## Selecting among crystals of space group P-4m2 by volume per atom

Among 11 crystals of space group P-4m2, we seek one whose volume per atom is 30.04 Å³ within 0.60 Å³, calculating candidates one by one with revTPSS in VASP. Known values of mean atomic mass for the candidates are as follows.

| candidate | mean atomic mass (u) |
|---|---|
| Nb2Fe2SbAs | 82.4 |
| Ga2SbP | 73.0 |
| NaLi2AgSe2 | 50.4 |
| CdSnAs2 | 95.2 |
| ScAlN2 | 25.0 |
| Al2AsP | 40.0 |
| InBN2 | 38.4 |
| In2SbP | 95.6 |
| In2AsP | 83.9 |
| GaInP2 | 61.6 |
| Al2SbP | 51.7 |

The choice is guided by earlier results for crystals of space group P-4m2: in these, a higher mean atomic mass mostly comes with a larger volume per atom.

First, Al2SbP is calculated, giving a volume per atom of 24.70 Å³.

The next candidate, Ga2SbP, has a higher mean atomic mass of 73.0 u, chosen because the last result was too low. Its result is 24.25 Å³.

Ga2SbP does not follow the rule of thumb, since its result lies further from the target. Factors besides the mean atomic mass play a part, and the search continues. Since the result falls short of the target, the next choice is CdSnAs2, whose mean atomic mass of 95.2 u is higher. It yields 28.43 Å³.

This is too low, so a crystal with a higher mean atomic mass is next: In2SbP, with 95.6 u. It gives 30.31 Å³.

This is the crystal that matches 30.04 Å³, found after four runs.